The share of Al replaced by Ga at which MgAl2O4 (spinel) reaches a target Debye temperature

At which share of Al replaced by Ga does the Debye temperature of MgAl2O4 (spinel) come to 570 K, within 10 K? We determine this with SevenNet-l3i5 in SevenNet. The available settings are 0, 25, 50, 75 and 100 %, and no others.

Our first run uses 75 % and returns 611 K. This lies above the target, and a single run does not show which way to go, so we make a second run at 50 %, which gives 667 K. From a linear estimate through the last two runs, the target lies at about 93 %. The closest setting we can use is 100 %, which gives 565 K. This lies within the tolerance of the target, so the search ends.